The question is which of 8 films that contain nitrogen has an electron affinity of 2.741 eV, within 0.080 eV. The electron affinity is calculated with WC in GPAW 26.7.0, for one candidate at a time. The geometry of each crystal was relaxed beforehand, using PBEsol. Earlier calculations give the band gap for every candidate. They are listed below.

| candidate | crystal structure | film | band gap (eV) |
|---|---|---|---|
| GaInN2(010) | – | 12 Å, In at the surface | 0.6 |
| Ga4SbAsN2(11-20) | – | 7 Å, Sb at the surface | 0.6 |
| Ga2AsN(11-20) | – | 7 Å, As at the surface | 0.6 |
| AlBN2(11-20) | P3m1 | 7.1 Å | 2.5 |
| YGa2InN4(010) | – | 12 Å, Y at the surface | 0.8 |
| Ga4AsPN2(11-20) | – | 7 Å, P at the surface | 0.7 |
| In2AsN(11-20) | R3m | 7.7 Å | 0.4 |
| AlBPN(11-20) | R3m | 7.9 Å | 0.9 |

Earlier work on films that contain nitrogen gives a rule. A larger band gap mostly means a smaller electron affinity. The search follows this rule.

The first candidate is In2AsN(11-20). Its electron affinity comes out as 4.383 eV. Since this is too high, AlBN2(11-20) is chosen next. Its band gap, 2.5 eV, is larger. It gives 2.495 eV. The value is too low. So the search moves to a smaller band gap. The next candidate is AlBPN(11-20) (0.9 eV), which gives 4.262 eV. No crystal met the target. The search rule and the computed values together suggest a band gap of 0.9 eV to 2.5 eV. Every untried candidate lies outside this range. In total, three runs were made. The closest result was 2.495 eV, obtained for AlBN2(11-20).